Searching among crystals of three elements for a chosen formation energy

This section searches 12 crystals of three elements for one with a formation energy of -2.133 eV/atom, to within 0.080 eV/atom. Candidates are calculated one at a time with MACE-MPA-0 in MACE. Earlier calculations give the mean nearest-neighbour distance for each candidate, as shown in the following table.

| candidate | structure | mean nearest-neighbour distance (Å) |
|---|---|---|
| Sr2FeH6 | Fm-3m | 1.8350 |
| NbAl10W | P312 | 2.7396 |
| CoAg2Sn | Pmm2 | 2.8065 |
| AlBi3O6 | Cm | 2.0901 |
| Cd3SiO | Imma | 2.4264 |
| V3CN2 | Amm2 | 1.9303 |
| ZrTiO4 | Cmmm | 2.0058 |
| Ta3Nb2N5 | Cm | 2.2180 |
| Hf3Ta3C4 | P3m1 | 2.2023 |
| Sc2PN | P4/mmm | 2.4825 |
| TaNbMo | P3m1 | 2.7780 |
| MgZnO2 | I4_1/amd | 2.1236 |

Earlier results for crystals of three elements indicate that a larger mean nearest-neighbour distance mostly goes together with a higher formation energy. The choice of candidates was based on this. As a starting point, TaNbMo is calculated, giving a formation energy of -0.078 eV/atom. The value exceeds the target, and the search therefore moves to a smaller mean nearest-neighbour distance. For MgZnO2, with a mean nearest-neighbour distance of 2.1236 Å, the result is -2.143 eV/atom. The result agrees with the target of -2.133 eV/atom within the tolerance, and the search among the crystals ends here.